Search among crystals that contain ruthenium for a prescribed density

The search covers 17 crystals that contain ruthenium, with the aim of finding a density of 6.68 g/cm³ (tolerance 0.20 g/cm³). Candidates were calculated one after another with PBEsol in VASP.

The candidates and their known values of mean atomic mass are given in the table below.

```
candidate            mean atomic mass (u)
AlRuBi2O6 (R-3)                        64
NiPd2RuSi2 (P3m1)                      71
SrRuO3 (P4/mbm)                        47
TaRuGe2 (Heusler)                     107
Zr2RuSi (P6_3/mmc)                     78
IrRu4W (Amm2)                         130
NiRuGe2 (P4/mmm)                       76
La2ScRuO6 (Fm-3m)                      52
TaNbRu2 (P4/mmm)                      119
YAl2Ru3 (P6/mmm)                       74
LaLuRu6Si4 (P6/mmm)                    86
Sc2RuN2O2 (P-6m2)                      36
LaRu2BiO6 (R32)                        65
PdRuGe (P4/nmm)                        93
Ru3Sn2 (R-3m)                         108
SrRuO3 (Cmcm)                          47
Ti2RuOs (Heusler)                      97
```

Within crystals that contain ruthenium, earlier results link a higher mean atomic mass to a higher density in most cases. The candidates were chosen on this basis. The search starts with LaLuRu6Si4, which gives 8.97 g/cm³. The value lies above the target. AlRuBi2O6, whose mean atomic mass is lower at 64 u, was calculated next and gives 9.29 g/cm³. The result for AlRuBi2O6 moved away from the target, contrary to the rule of thumb, so the mean atomic mass alone does not determine the outcome. The search was continued. Since the value exceeds the target, Sc2RuN2O2 was taken next because of its lower mean atomic mass of 36 u. The result is 5.15 g/cm³. Since the value falls short of the target, La2ScRuO6 was taken next because of its higher mean atomic mass of 52 u. The result is 6.92 g/cm³. Since the value exceeds the target, SrRuO3 (P4/mbm) was taken next because of its lower mean atomic mass of 47 u. The result is 6.58 g/cm³. This crystal is the one sought, and the search ends after five runs.